Target: a formation energy of -0.335 eV/atom, within 0.080 eV/atom, among 11 crystals of space group Pm that contain molybdenum. Candidates are run one by one with PBE in VASP 6.6.1.

The mean nearest-neighbour distance of each candidate, known from earlier calculations:

```
candidate   mean nearest-neighbour distance (Å)
NbW2Mo                                     2.77
HfMoO5                                     1.89
TaNbMo2As4                                 2.55
Li6MoSiO8                                  1.79
NbMn2MoO8                                  1.93
Zr3MoSi4                                   2.57
ZrTi2MoSi4                                 2.51
Hf2TiMoSi4                                 2.52
TaCo3Ir3Mo                                 2.60
Ti2WMoSi4                                  2.53
HfMoS5                                     2.37
```

The choice is guided by earlier results for crystals of space group Pm that contain molybdenum: where the mean nearest-neighbour distance is larger, the formation energy is mostly higher as well. The first candidate is Li6MoSiO8. Its formation energy comes out at -2.327 eV/atom. That is too low, so a crystal with a larger mean nearest-neighbour distance is next: TaNbMo2As4, at 2.55 Å. It gives -0.382 eV/atom. TaNbMo2As4 meets the target with -0.382 eV/atom, after two runs.